**Determination of the pressure that yields a prescribed lattice thermal conductivity at 300 K in BaCl2 (fluorite)**

The aim is a lattice thermal conductivity at 300 K of 3.3 W/(m K) for BaCl2 (fluorite), with a tolerance of 0.3 W/(m K). The required pressure is located by a series of PET-MAD-S 1.6 calculations in UPET. The settings considered here are restricted to 0, 2, 4 and 6 GPa.

A first calculation at 2 GPa gives 5.2 W/(m K).

Since the value is too high and the direction of change is not yet known, a second calculation is carried out at 4 GPa, yielding 6.9 W/(m K).

A straight line through the last two runs reaches the target at about -0.2 GPa. The nearest available setting, 0 GPa, gives 3.2 W/(m K).

The result is therefore sufficiently close to the target of 3.3 W/(m K), and no further runs were needed.